The task: find the biaxial strain in the (001) plane at which HfN (rock salt) has a Fermi velocity of 11.59 ×10⁵ m/s, to within 0.02 ×10⁵ m/s. Each run is an LDA calculation in SIESTA 5.4.2. The choice is limited to -3, -1.5, 0, +1.5 and +3 %, the only settings at which runs can be made.

The search begins at 0 %, which gives 11.56 ×10⁵ m/s. The result lies below the target. A second run at -1.5 % shows which way to go: it gives 11.64 ×10⁵ m/s. No setting hits the target. The neighbours -1.5 % and 0 % give results on either side of 11.59 ×10⁵ m/s, but neither is within the tolerance. The closer one is 0 %, with 11.56 ×10⁵ m/s. A straight line between the two reaches 11.59 ×10⁵ m/s at about -0.6 %.